Which of these 11 crystals of space group R3 has a maximum zone-centre phonon frequency without LO shift of 198.79 cm⁻¹, within 20.00 cm⁻¹? We find out by running PET-OMat-S+D3(BJ) in UPET on one candidate at a time.

The table below collects the volume per atom of each candidate, as earlier calculations give it.

| candidate | volume per atom (Å³) |
|---|---|
| BaHfFe2O6 | 12.603 |
| ScAlCl6 | 23.989 |
| Li2ZrSO6 | 9.201 |
| Zr3SeS5 | 22.308 |
| AlGa4InN6 | 11.938 |
| Sn3Se4S2 | 24.736 |
| AlGa4InSb6 | 29.869 |
| ZrZnI6 | 36.439 |
| Zr3Ge3N8 | 12.673 |
| LaFe2BiO6 | 12.404 |
| Li7VO6 | 8.441 |

For crystals of space group R3, earlier results tell us something useful: when the volume per atom is larger, the maximum zone-centre phonon frequency without LO shift is mostly lower. So we let the volume per atom steer the search.

Our first calculation, for Li2ZrSO6, gives a maximum zone-centre phonon frequency without LO shift of 850.26 cm⁻¹. The result is above the target, so we go for a larger volume per atom. With ZrZnI6, at 36.439 Å³, we get 190.79 cm⁻¹. Here we find it: this is the crystal we are after.